Among 10 crystals of three elements, one is sought whose effective electron mass equals 0.621 mₑ to within 0.010 mₑ. Candidates are calculated one by one with mBJ in VASP. Prior to the calculations, each structure was relaxed using PBEsol.

Earlier calculations give the minimum direct gap for every candidate. The values are as follows.

\begin{tabular}{lrr}
\hline
candidate & structure & minimum direct gap (eV) \\
\hline
Al5As3P2 & R3m & 2.9 \\
SiSn3O8 & P2 & 3.1 \\
NaH2N & Fddd & 5.1 \\
Cd4TeS3 & Cm & 1.7 \\
LiAsO3 & R-3c & 4.4 \\
ScInO3 & R32 & 5.0 \\
AlAsO4 & P3\_221 & 6.5 \\
Al3InN4 & Cm & 3.2 \\
ZnPbS2 & P3m1 & 2.2 \\
Mg6ZnS7 & R-3m & 3.6 \\
\hline
\end{tabular}

Among crystals of three elements, a larger minimum direct gap has mostly gone with a larger effective electron mass in earlier results. The choice of candidates follows this. The calculation for Al5As3P2, the first candidate, yields 0.363 mₑ. The result falls short of the target. The next candidate should have a larger minimum direct gap, and NaH2N, at 5.1 eV, is chosen. It yields 0.623 mₑ. The target was 0.621 mₑ. This crystal meets it within the tolerance, so the search stops here.